Which of 13 crystals that contain silicon has a minimum direct gap of 3.066 eV, within 0.200 eV? We calculate the minimum direct gap for one candidate at a time with HSE06 in Quantum ESPRESSO. The geometries come from an earlier relaxation with PBEsol. The mean atomic mass is already known for each candidate.

| candidate | structure | mean atomic mass (u) |
|---|---|---|
| ZnAu2SiS4 | I-4 | 77 |
| LiAlSi | half-Heusler | 21 |
| SiO2 | P6_222 | 20 |
| ZnCu2SiS4 | I-4 | 44 |
| ScAlSi2O7 | C2 | 22 |
| Sr2Si | Pnma | 68 |
| SiO2 | P6_322 | 20 |
| SiO2 | P4_12_12 | 20 |
| TiSi2C3 | P3m1 | 23 |
| SiC | zinc blende | 20 |
| Mg2Si | antifluorite | 26 |
| Ti2SiO6 | C2 | 24 |
| ZrSiC2 | P6_3mc | 36 |

Earlier results on crystals that contain silicon show mean atomic mass and minimum direct gap moving in opposite directions in most cases. So a higher mean atomic mass points to a smaller minimum direct gap.

SiC is tried first. Its minimum direct gap is 5.770 eV. This lies above the target. We move to a higher mean atomic mass and pick ZnCu2SiS4 (44 u). It gives 2.985 eV. This crystal fits. No further candidate is needed.